### Finding the share of Al replaced by Ga at which AlAgS2 (P3m1) reaches a target mean nearest-neighbour distance

The task is to find the share of Al replaced by Ga at which AlAgS2 (P3m1) has a mean nearest-neighbour distance of 2.421 Å, to within 0.002 Å. Calculations with optB86b-vdW, performed in VASP 6.6.1, provide the answer. Runs are available at 0, 33.3, 66.7 and 100 % and at no other settings.

A first calculation is made at 33.3 %. The result is 2.416 Å. Too low so far. To find out which way the value moves, we try 66.7 % and obtain 2.421 Å. The result falls within the tolerance, and the search stops after two runs.